**Search for a target surface energy among films with (10-10) faces**

From a set of 14 films with (10-10) faces, a crystal with a surface energy of 1.13 J/m², within 0.10 J/m², is to be found. For this, SevenNet-l3i5 calculations in SevenNet 0.13.0 are carried out on one candidate after another. Values of the mean nearest-neighbour distance from earlier calculations are available for all candidates and are collected below.

| candidate | crystal structure | film | mean nearest-neighbour distance (Å) |
|---|---|---|---|
| Al(10-10) | hcp | 9.8 Å | 2.7961 |
| MgO(10-10) | wurtzite | 14.3 Å | 1.9587 |
| Pt2Ge(10-10) | P-62m | 5.9 Å | 2.5607 |
| GaAs(10-10) | wurtzite | 3.5 Å | 2.4013 |
| TiWN2(10-10) | P-3m1 | 7.4 Å | 2.0858 |
| ScGa2InO6(10-10) | P-3m1 | 8.6 Å | 1.9717 |
| CoNi(10-10) | R-3m | 5.6 Å | 2.4024 |
| CsIBr2(10-10) | R-3m | 11.1 Å | 2.9685 |
| CrMo3N4(10-10) | P-3m1 | 7.3 Å | 2.0859 |
| RhBi(10-10) | NiAs type | 14.5 Å | 2.7673 |
| InSb(10-10) | wurtzite | 8.1 Å | 2.8474 |
| CsTlI2(10-10) | P-3m1 | 4.5 Å | 3.5556 |
| InAgO2(10-10) | R-3m | 3.9 Å | 2.0448 |
| Ni3W2Si(10-10) | P6_3/mmc | 4.1 Å | 2.3807 |

For films with (10-10) faces, the surface energy is mostly lower where the mean nearest-neighbour distance is larger, according to earlier results. This relation informs the selection. The first crystal taken up is CrMo3N4(10-10), and its surface energy is found to be 1.91 J/m². Since the value exceeds the target, the next candidate should have a larger mean nearest-neighbour distance. The calculation for CoNi(10-10), whose mean nearest-neighbour distance is 2.4024 Å, gives 2.63 J/m². The result for CoNi(10-10) departs from the expected trend and lies further from the target. This indicates that the mean nearest-neighbour distance alone does not govern the outcome. The search proceeds nonetheless. To bring the result down, a candidate with a larger mean nearest-neighbour distance is needed. The next calculation is for CsIBr2(10-10), with a mean nearest-neighbour distance of 2.9685 Å, and gives 0.03 J/m². On a linear estimate from the last two results, the target corresponds to a mean nearest-neighbour distance of about 2.7290 Å. The nearest remaining candidate is RhBi(10-10), with 2.7673 Å. It gives 0.69 J/m². The straight line defined by the two most recent results reaches the target at a mean nearest-neighbour distance near 2.6332 Å. Accordingly, Pt2Ge(10-10) is calculated next, its mean nearest-neighbour distance of 2.5607 Å being the closest among those left. The result is 1.12 J/m². This satisfies the tolerance, so the crystal is the one sought. The search required five runs in total.